We look for the strain along [0001] under uniaxial stress at which Li5AuCl6 (R3) has a band gap of 4.68 eV. A result within 0.01 eV of this counts as a match. All runs use PBE0@PBE in GPAW 26.7.0. The crystal structures used here were relaxed beforehand with a different method, PBE. Only the following settings are open to us for calculations: -1.2, 0, +1.2 and +2.4 %. Any answer must come from one of these.

The first run, at 0 %, gives 4.74 eV.

So far the value is too high. To learn which way to move, we need a second point, and we take it at -1.2 %. The result is 4.68 eV.

Because this is within the tolerance, the search is finished after two runs.